Setting pressure so that AlB3N4 (P-6m2) has the wanted change in volume per atom

The aim is to find the pressure at which AlB3N4 (P-6m2) has a change in volume per atom of -7.958 %, to within 0.400 %. The runs use rev-vdW-DF2 in VASP. Only the settings 2, 4, 6 and 8 GPa are available, so the search is limited to these values.

Run one is at 4 GPa. It gives -12.122 %.

Too low so far. To learn which way to move, we add a run at 6 GPa, which gives -14.895 %.

Following a straight line through the two latest results, the target should lie near 1.0 GPa. The run at 2 GPa, the nearest setting, gives -8.045 %.

The result matches the target within the tolerance, so we stop here.